The question is which of 12 crystals that contain silicon has a minimum direct gap of 1.14 eV, within 0.10 eV. The minimum direct gap is calculated with PBEsol in VASP 6.6.1, one candidate at a time. The table below gives the known mean atomic mass of each candidate.

```
candidate              mean atomic mass (u)
Si4Ge (C2/m)                             37
LiInSi2O6 (C2/c)                         27
ZnSiSbAs (I2_12_12_1)                    73
Si4Ge (I-4m2)                            37
SiSn3O8 (P2)                             43
SnSiO4 (Cmmm)                            35
Y3Si6N11 (P4bm)                          29
SiO2 (Imma)                              20
Y2Ni2SiTe (R3m)                          75
HfSi3O8 (Immm)                           33
Si2GeSnO8 (P3)                           31
Hf3SiO8 (Pmmm)                           58
```

For crystals that contain silicon, previous results suggest that the mean atomic mass and the minimum direct gap tend to move in opposite directions. So a candidate with a higher mean atomic mass is likely to have a smaller minimum direct gap. The first candidate is HfSi3O8, and its minimum direct gap comes out at 3.53 eV. The result is above the target, so I moved to a crystal with a higher mean atomic mass, namely ZnSiSbAs (73 u). That gives 0.29 eV. Fitting a straight line to the last two results gives a mean atomic mass of about 63 u. The remaining candidate closest to that is Hf3SiO8 (58 u), and it comes out at 1.50 eV. So the search ends without a hit. Going by the results so far and the rule that guided the search, the crystal we want should have a mean atomic mass between 58 u and 73 u, but none of the candidates left untried falls in that window. The closest we got was Hf3SiO8's, at 1.50 eV, after three runs.